### Locating a wanted density among crystals of space group I-4

We look for the crystal among 11 crystals of space group I-4 whose density is 3.51 g/cm³, within 0.09 g/cm³, and calculate the density of one candidate at a time with PBE+D3 in CP2K. The following table gives the known mean atomic mass of all candidates.

```
candidate   mean atomic mass (u)
ZnIn2Te4                   115.1
In2CuAgS4                   66.2
CaCu2SnSe4                  75.2
BPO4                        17.6
AlInCu2Te4                  97.4
BAsO4                       25.0
CaCu2GeSe4                  69.5
ZnCdBi4S8                   90.7
AlGaIn2N4                   47.8
LiIn2AgSe4                  82.5
CaCu2PbSe4                  86.3
```

The search draws on a trend among crystals of space group I-4: in earlier results, those with a higher mean atomic mass mostly show a higher density.

A calculation for BPO4, the first candidate, yields 2.77 g/cm³. The result falls short of the target. We turn to a crystal with a higher mean atomic mass, AlGaIn2N4 with 47.8 u, and obtain 5.96 g/cm³. A straight line through the last two results puts the target at a mean atomic mass of about 24.6 u. Of the candidates left, BAsO4 comes nearest with 25.0 u, and it gives 3.57 g/cm³. With this result, the search has found the crystal it looks for.